Among 13 gallium vacancies, we look for one with a defect formation energy of 2.8 eV, within 0.3 eV. Each candidate is calculated in turn with r2SCAN in the unnamed code. The table lists the outward shift of the neighbours of every candidate, taken from earlier calculations.

```
candidate,crystal structure,defect,mean outward shift of neighbours (Å)
GaPt5P,P4/mmm,"Ga vacancy, cell of 27 atoms",-0.015
GaInS3,R3c,"Ga vacancy, cell of 39 atoms",0.116
Sc3AlGa2N6,Cm,"Ga vacancy (site 1 of 2), cell of 35 atoms",0.264
YGa3Pt,I-4m2,"Ga vacancy (4-fold site), cell of 24 atoms",-0.592
ScZrGa2Ge2,Amm2,"Ga vacancy (site 1 of 2), cell of 35 atoms",-0.052
CaGa2O4,spinel,"Ga vacancy, cell of 27 atoms",0.240
YGaO3,R32,"Ga vacancy, cell of 39 atoms",0.197
Al2Ga4P5N,C2,"Ga vacancy (next to 4 P), cell of 35 atoms",-0.144
Ga4In2Sb5As,Pm,"Ga vacancy (site 2 of 4), cell of 23 atoms",-0.184
Ga2O3,R-3c,"Ga vacancy, cell of 39 atoms",0.164
ZnGa2S4,I-4,"Ga vacancy (site 2 of 2), cell of 34 atoms",-0.027
ScGaCu2O4,P-3m1,"Ga vacancy, cell of 31 atoms",0.188
Ga4CdO7,C2/c,"Ga vacancy (site 2 of 2), cell of 23 atoms",0.180
```

Earlier results for gallium vacancies show that those with a larger outward shift of the neighbours mostly have a higher defect formation energy. This guides the choice among the candidates.

We begin with the Ga vacancy in YGa3Pt. Its defect formation energy comes out as 0.6 eV. The result is below the target. We turn to the Ga vacancy in Ga4In2Sb5As, whose outward shift of the neighbours is larger at −0.184 Å, and obtain 2.6 eV. With a value this close to the target of 2.8 eV, this crystal is the answer, found after two runs.